**Finding a crystal with a given Young's modulus among crystals of space group P1**

Which of 10 crystals of space group P1 has a Young's modulus of 56.64 GPa, within 3.00 GPa? The Young's modulus is calculated for one candidate at a time with SevenNet-l3i5+D3(BJ) in SevenNet.

Each candidate's volume per atom is known from earlier calculations. The values are:

| candidate | volume per atom (Å³) |
|---|---|
| Mg3Ti2ZnSi2O12 | 10.95 |
| ZrSi3Sn2O12 | 14.72 |
| ZrHf2Si3O12 | 16.65 |
| Si2Sb2Te3S3 | 26.92 |
| ZrNb2Si3O12 | 16.19 |
| AlIn3P2O10 | 12.63 |
| AlInPO5 | 11.84 |
| Al5GaIn2Sb4As4 | 27.49 |
| Ge3SnSe4S4 | 25.65 |
| Al5Ga2InSb4As4 | 26.86 |

Earlier results for crystals of space group P1 show that those with a larger volume per atom mostly have a lower Young's modulus. This rule guides the choice of the next candidate.

We start with AlInPO5, which gives 101.26 GPa. The value exceeds the target, so a crystal with a larger volume per atom comes next. For ZrNb2Si3O12, with 16.19 Å³, the result is 37.10 GPa. From the last two results, a straight line points to a volume per atom near 14.87 Å³. ZrSi3Sn2O12 is nearest among those left, with 14.72 Å³, and gives 58.57 GPa. This matches the target of 56.64 GPa within the tolerance, so this crystal is the one we are looking for.